The aim is to identify, among 14 bismuth-doped crystals, one with a change in volume per atom of 6.63 % (within 0.30 %), calculating candidates one after another with MACE-MPA-0 in MACE 0.3.16. Each candidate's distance to the site's neighbours has been obtained in earlier calculations. The values are summarised in the following table.

\begin{tabular}{lrrr}
\hline
candidate & crystal structure & defect & mean distance to neighbours (Å) \\
\hline
HfSn3S8 & R-3m & Bi-doped, cell of 24 atoms & 2.773 \\
GeO2 & Pbcn & Bi-doped, cell of 24 atoms & 2.141 \\
TiO2 & Cmmm & Bi-doped, +3\% biaxial strain in the (110) plane, cell of 24 atoms & 2.205 \\
HfTeF2 & P4/mmm & Bi-doped, cell of 32 atoms & 2.321 \\
WGe2 & I4/mmm & Bi-doped, cell of 27 atoms & 2.848 \\
SnPbTeS & R3m & Bi-doped, cell of 28 atoms & 3.247 \\
MoN & P6\_3/mmc & Bi-doped, cell of 32 atoms & 2.397 \\
Mn2As & P4/nmm & Bi-doped, cell of 24 atoms & 2.764 \\
SiGeO4 & Cmmm & Bi-doped, cell of 24 atoms & 2.103 \\
Sr2ZnN2 & I4/mmm & Bi-doped, cell of 25 atoms & 2.797 \\
ZrCo2Si2 & I4/mmm & Bi-doped, cell of 25 atoms & 3.011 \\
CdHg3Te2Se2 & Cmm2 & Bi-doped, cell of 32 atoms & 2.861 \\
Hf2CN & P-3m1 & Bi-doped, cell of 36 atoms & 2.474 \\
FeSe & NiAs type & Bi-doped, cell of 32 atoms & 2.901 \\
\hline
\end{tabular}

In earlier results for bismuth-doped crystals, a larger distance to the site's neighbours usually came with a smaller change in volume per atom. Candidates were selected with this in mind.

The search opens with Bi-doped Hf2CN, whose change in volume per atom comes out at 1.65 %. Since the value falls short, a candidate with a smaller distance to the site's neighbours comes next. That is Bi-doped GeO2 (2.141 Å), which gives 6.68 %. The search thus ends with this crystal, which meets the target within the tolerance.